# Fe2Ni3Pt3 (Cmmm): steering its volume per atom with the strain along [010] under uniaxial stress

Calculations with PBE in VASP 6.6.1 are used to find the strain along [010] under uniaxial stress at which the volume per atom of Fe2Ni3Pt3 (Cmmm) comes to 13.265 Å³, within 0.010 Å³. The available runs cover -3, -1.5, 0, +1.5 and +3 % and nothing in between.

A first run at 0 % returns 13.146 Å³. The value so far is too low. Since stretching a crystal usually gives it more volume, the next setting to try is +1.5 %, which gives 13.203 Å³.

A straight line through the last two runs reaches the target at about +3.1 %. The nearest available setting is +3 %, which gives 13.268 Å³. This result falls inside the tolerance, and the search stops here.